Calculations with LDA in VASP are used to find the volume per atom at which the pressure of TaTc (CsCl type) equals 3.9 GPa to within 0.9 GPa. Within this work, runs are possible at 14.681, 15.107, 15.228, 15.382, 15.532, 15.958, 16.383 and 17.234 Å³ and at no other settings.

The first run, at 16.383 Å³, gives -15.2 GPa. It is known that a smaller volume means a higher pressure. With the present value too low, the next run therefore uses 15.958 Å³, which yields -9.0 GPa. The last two runs, joined by a straight line, place the target at about 15.07 Å³. At 15.107 Å³, the nearest setting to that, the result is 5.7 GPa. Linear estimation from the last two runs gives about 15.21 Å³. Of the available settings, 15.228 Å³ lies nearest, and it yields 3.5 GPa. This is within the tolerance, so the search ends here.

The table below lists all runs described above, in the order in which they were carried out.

\begin{tabular}{lr}
\hline
volume per atom (Å³) & pressure (GPa) \\
\hline
16.383 & -15.2 \\
15.958 & -9.0 \\
15.107 & 5.7 \\
15.228 & 3.5 \\
\hline
\end{tabular}